## Setting the volume per atom of TaNbV2Si4 (Pmmm) through the pressure

For TaNbV2Si4 (Pmmm), we look for the pressure giving a volume per atom of 13.9 Å³, accepting results within 0.1 Å³. The calculations use WC in SIESTA 5.4.2. Runs are possible at 0, 4, 8 and 16 GPa and at no other setting.

We start at 0 GPa, which gives 14.2 Å³.

Because pressure lowers the volume per atom and the current value is too high, the workflow selects 4 GPa as the next setting. It returns 13.9 Å³.

The result is close enough to 13.9 Å³, and the search stops here after two runs.